### Biaxial strain in the (001) plane as a handle on the density of CuAg11Sn4 (Amm2)

At which biaxial strain in the (001) plane does the density of CuAg11Sn4 (Amm2) come to 9.29 g/cm³, within 0.01 g/cm³? Calculations with PET-OMat-S in UPET answer this. Keep in mind that calculations are possible at 0, +0.8, +1.6 and +2.4 % only.

The first run, at 0 %, gives 9.38 g/cm³. So far the result is too high, and it is known that stretching a crystal usually lowers its density. The search therefore continues with +0.8 % and obtains 9.34 g/cm³. Drawing a straight line through the last two results gives an estimate of about +1.80 %. We run at +1.6 %, the nearest available setting, and get 9.29 g/cm³. This meets the target: at +1.6 % the value is 9.29 g/cm³, close enough to 9.29 g/cm³, after three runs in total.